### Searching crystals that contain zirconium for a wanted formation energy

Using SevenNet with SevenNet-0, I went through 10 crystals that contain zirconium one at a time to find one with a formation energy of -3.2413 eV/atom, within 0.1000 eV/atom. Earlier calculations give the mean nearest-neighbour distance of every candidate, listed below.

```
candidate   structure  mean nearest-neighbour distance (Å)
Zr2HfSiO8       P-4m2                                2.005
ZrHf3Al12        Amm2                                2.824
ZrSiO4         P4/nbm                                1.768
ZrHfTiO6         P3m1                                2.124
ZrAlCuAg         P4mm                                2.669
ZrHfSi2        Pmc2_1                                2.598
ZrHf5S2            C2                                2.480
NaLaZrHfO6      F-43m                                2.231
ZrAl2O5          Cmcm                                1.904
ZrWC2           P-6m2                                2.254
```

Earlier results for crystals that contain zirconium show that those with a larger mean nearest-neighbour distance mostly have a higher formation energy as well. That guides which candidate to try.

1. First candidate: ZrHf3Al12. Its formation energy comes out at -0.4316 eV/atom.
2. That's too high, so next is a crystal with a smaller mean nearest-neighbour distance: ZrHfTiO6, at 2.124 Å. It gives -3.2163 eV/atom.

Done. ZrHfTiO6 comes out at -3.2163 eV/atom, within range of -3.2413 eV/atom. That took two runs.